We want the volume per atom of HfNi4Sn (F-43m) to come to 13.10 Å³, give or take 0.02 Å³, and we look for the biaxial strain in the (001) plane that does this. Each run is a PET-OMAD-S calculation in UPET. Only -2, -1, 0, +1 and +2 % can be chosen as settings for a run.

The first run, at +1 %, gives 13.31 Å³.

So far the result is too high. We know that stretching a crystal usually gives it more volume, and this tells us which side to move to. The next setting is 0 %, and it gives 13.20 Å³.

The linear estimate from the two latest results is about -0.9 %. The closest setting to that is -1 %, which gives 13.09 Å³.

With this, we are within the tolerance of the target, and no further runs are needed.